### Matching a wanted formation energy across crystals of space group Pnma

Which of 13 crystals of space group Pnma reaches a formation energy of −3.358 eV/atom, within 0.100 eV/atom? To answer this, the formation energy is computed with PBE+U in VASP for one candidate at a time.

The following table gives the volume per atom of the candidates, taken from calculations made earlier.

\begin{tabular}{lr}
\hline
candidate & volume per atom (Å³) \\
\hline
EuNiSb & 22.41 \\
NaCoF3 & 12.20 \\
EuSc2O4 & 12.75 \\
CrCoGeO4 & 11.98 \\
LuVO3 & 11.22 \\
GdTlPt & 23.47 \\
EuLuWC2 & 17.79 \\
EuGaPt & 21.84 \\
RbVO2F2 & 19.87 \\
DyVO3 & 11.64 \\
FeCuPO4 & 13.80 \\
RbNa2MnO3 & 16.03 \\
ZnFeGeO4 & 11.89 \\
\hline
\end{tabular}

In earlier results for crystals of space group Pnma, crystals whose volume per atom is larger mostly have a formation energy that is higher, which serves as a guide for the selection.

The first candidate is NaCoF3, whose formation energy comes out as −2.633 eV/atom.

This is too high, so the next candidate should have a smaller volume per atom. The choice is LuVO3, whose volume per atom is 11.22 Å³, and it gives −3.327 eV/atom.

This crystal satisfies the target within the tolerance, which ends the search after two runs.